Finding a target density among crystals that contain palladium

The question was which of 10 crystals that contain palladium had a density of 9.692 g/cm³, within 0.200 g/cm³. We calculated the density one candidate at a time, with LDA in GPAW. For each candidate, the mean atomic mass was known in advance. The table gives it.

| candidate | mean atomic mass (u) |
|---|---|
| TiPdSn (half-Heusler) | 91.00 |
| PdIrRuSi6 (P3m1) | 63.14 |
| PdIrGe (P4/nmm) | 123.76 |
| ZrPdSn (half-Heusler) | 105.45 |
| CaPdH3 (cubic perovskite) | 29.90 |
| YPd2Sn (Heusler) | 105.11 |
| NiPd3Si8 (Cmmm) | 50.22 |
| Li2AuPd (Heusler) | 79.32 |
| HfPdSn (half-Heusler) | 134.54 |
| HfPdSi (half-Heusler) | 104.33 |

Earlier results for crystals that contain palladium showed a pattern. Those with a higher mean atomic mass mostly had a higher density. This guided the choice.

The search began with PdIrRuSi6, which gave 6.968 g/cm³. This was too low. We picked HfPdSi, with a higher mean atomic mass of 104.33 u. The result was 9.808 g/cm³. This crystal met the target of 9.692 g/cm³. The search ended.